The aim is a lattice parameter a of 3.8196 Å (tolerance 0.0020 Å) for La2AlRuO6 (P4/mmm), to be reached by adjusting the pressure. All runs are carried out with VASP at the LDA level. No settings other than 0, 1.5, 3 and 6 GPa are available for runs.

At 0 GPa, a value of 3.8243 Å is obtained. So far the value is too high. It is known that pressure usually shortens the lattice parameters, and the search is therefore moved to 1.5 GPa, where 3.8163 Å results. The search ends without a suitable setting. The neighbouring settings 0 GPa and 1.5 GPa give results on either side of the target, 3.8196 Å, and both lie outside the tolerance. The nearest result, 3.8163 Å, belongs to 1.5 GPa. Linear interpolation places the target at about 0.9 GPa.